Finding the biaxial strain in the (0001) plane at which ScZn4InO7 (P6_3/mmc) reaches a set volume per atom

Problem: at which biaxial strain in the (0001) plane does the volume per atom of ScZn4InO7 (P6_3/mmc) reach 13.19 Å³, within 0.02 Å³? Calculations with PBE in VASP 6.6.1 answer this. The setting must be one of 0, +1, +2 and +3 %, as no other runs are possible.

At +1 %, the first run gives 13.02 Å³. Here the value is too low. It is known that stretching a crystal usually gives it more volume, so +3 % is chosen next. The run gives 13.32 Å³. From the last two runs, a linear estimate gives about +2.1 %. Of the settings available, +2 % is nearest: 13.19 Å³. The search therefore ends here, after three runs, with a result close enough to 13.19 Å³.